**Volume per atom of GaInAs2 (Amm2) as a function of share of As replaced by P**

The share of As replaced by P is sought at which the volume per atom of GaInAs2 (Amm2) comes to 22.96 Å³, to within 0.10 Å³. Runs use PET-OMAD-S+D3(BJ) with UPET 0.3.1. Calculations are available only at 0, 12.5, 62.5, 87.5 and 100 %.

A first calculation at 12.5 % yields 24.20 Å³. The value is above the target. With one point the direction is unknown, so the next run is at 0 %, giving 24.56 Å³.

A linear estimate through the last two points gives about 56 %, so the next run is at 62.5 %. It yields 22.93 Å³. The result lies within the tolerance, and the search stops here.

The table below gives every run in the order it was made.

```json
[
  {"share replaced (%)": 12.5, "volume per atom (Å³)": 24.20},
  {"share replaced (%)": 0, "volume per atom (Å³)": 24.56},
  {"share replaced (%)": 62.5, "volume per atom (Å³)": 22.93}
]
```